Question: which of 12 crystals that contain aluminium reaches a density of 6.36 g/cm³, within 0.20 g/cm³? I compute candidates one by one using PET-OMat-S in UPET 0.3.1.

The table shows the mean atomic mass, which is known for all candidates.

```
candidate,structure,mean atomic mass (u)
Al4GaBN6,Cm,23
Y3AlIn2N6,P31m,51
SrAlGa,P-6m2,61
AlGaSbAs,R3m,73
Al3Rh5,Cmmm,74
Sc2AlP3,P-6m2,35
Al2Ga3InP6,P-4m2,47
Al2GaBSbAs5,R3m,63
VAl2BiO6,R3,41
Al2Ni3,P4/mmm,46
Al3Pt3BC,Amm2,86
Al4GaIn3,Pm,65
```

Earlier results for crystals that contain aluminium show that those with a higher mean atomic mass mostly have a higher density. I use this to guide the choice.

The first candidate is Al4GaBN6, and its density comes out as 3.76 g/cm³.

That is too low, so I turn to a crystal with a higher mean atomic mass: Al2Ni3, at 46 u. It gives 6.50 g/cm³.

That puts it within the tolerance of the target, so this is the crystal sought, found after two runs.